The task: find the strain along [100] under uniaxial stress at which MnFeNi2 (C2/m) has a volume per atom of 11.41 Å³, within 0.01 Å³. We use PBE in GPAW for each run. Only a fixed set of settings can be run: -1, 0, +1 and +2 %.

The first run, at 0 %, gives 11.26 Å³. The last value was too low. Since stretching a crystal usually gives it more volume, the right move is toward +1 %. The result there is 11.33 Å³.

A straight line through the last two runs reaches the target at about +2.1 %. The nearest available setting is +2 %. It gives 11.41 Å³. At +2 %, the value is 11.41 Å³. That meets the target of 11.41 Å³. It took three runs.

Below is a list of every run just described, kept in the order they were carried out.

<table>
<tr><th>strain (%)</th><th>volume per atom (Å³)</th></tr>
<tr><td>0</td><td>11.26</td></tr>
<tr><td>1</td><td>11.33</td></tr>
<tr><td>2</td><td>11.41</td></tr>
</table>